**Search over strain along [001] under uniaxial stress for a target uniaxial stress in LiGaO2 (P4/mmm)**

At which strain along [001] under uniaxial stress does the uniaxial stress of LiGaO2 (P4/mmm) come to -4.91 GPa, within 0.90 GPa? We answer this with calculations using LDA in Quantum ESPRESSO. The setup permits runs at -1.6, -0.8, +0.8 and +1.6 %. No intermediate or further settings enter the calculation.

We start at +0.8 % and obtain 4.24 GPa. The current value is too high. Since more stretching needs more tensile stress, the search moves to -1.6 %, which gives -9.49 GPa. A straight line through the two latest runs points to about -0.80 %. The closest available setting, -0.8 %, returns -4.57 GPa. The result meets the target of -4.91 GPa within the tolerance, so the search stops here.